## Adjusting the biaxial strain in the (11-20) plane to reach a target band gap in K2PtC2 (P-3m1)

I looked for the biaxial strain in the (11-20) plane at which K2PtC2 (P-3m1) has a band gap of 1.03 eV, allowing 0.01 eV either way, using PBEsol in SIESTA 5.4.2. Only the settings 0, +1.5, +3 and +4.5 % can be run, and no values in between.

The starting point was 0 %, where the result was 0.91 eV. +3 % was tried next, because the first run, made at the end of the range of settings, gave a value that was too low and left candidates on one side only. It gave 1.03 eV. As this is within the tolerance, no further runs were needed. The search took two runs in total.